**Locating a crystal with a specified basal-plane lattice thermal conductivity at 300 K among crystals of space group P4/nmm**

This workflow searches 9 crystals of space group P4/nmm for a basal-plane lattice thermal conductivity at 300 K of 1.4 W/(m K), accepting results within 0.1 W/(m K). Each candidate is calculated in turn with PBEsol in GPAW. Each candidate's Debye temperature has already been calculated. The values are summarised in the table below.

```
candidate  elastic Debye temperature (K)
CsKS                               158.3
CsLiSe                             188.4
CaClF                              400.8
KCdP                               250.2
RbLiSe                             221.1
CsLiTe                             152.9
NaLiTe                             232.7
KNaTe                              182.7
CsCdP                              188.6
```

Earlier results for crystals of space group P4/nmm show that those with a higher Debye temperature mostly have a higher basal-plane lattice thermal conductivity at 300 K, and this guides the choice of the next candidate.

For the first candidate, CsCdP, the result is 3.1 W/(m K).

The result lies above the target. We therefore move to a lower Debye temperature and try CsLiTe (152.9 K), which gives 1.4 W/(m K).

This crystal meets the target of 1.4 W/(m K), which concludes the search after two runs.